We look for the strain along [11-20] under uniaxial stress at which ZnSiO3 (R32) has a band gap of 2.94 eV. A deviation of up to 0.01 eV is accepted. Each run is a PBEsol calculation with GPAW. Runs can be done at 0, +1.5, +3 and +4.5 % and nowhere else. Any answer has to come from one of these settings.

We start at 0 %. The result is 3.21 eV. The opening run used one end of the settings. Its value is above what we want. Only the settings on one side can help now. With +3 %, the result is 3.03 eV. A linear estimate from the last two points puts the target near +4.5 %. We run +4.5 %, the closest setting. It gives 2.94 eV. That is within the tolerance of the target. The search ends here.